Using PET-MAD-S 1.6 in UPET, we calculate the volume per atom of Nb8AsP7 (C2) at several settings of the biaxial strain in the (001) plane, looking for the one that gives 16.575 Å³ within 0.030 Å³. Runs are available at -0.75, 0, +0.75 and +1.5 % and at no other settings.

To begin, we try 0 %. The result is 16.186 Å³. It helps to recall that stretching a crystal usually gives it more volume. With the value too low, this points us toward +1.5 %, which gives 16.563 Å³. This is within the tolerance of the target, so the search ends here after two runs.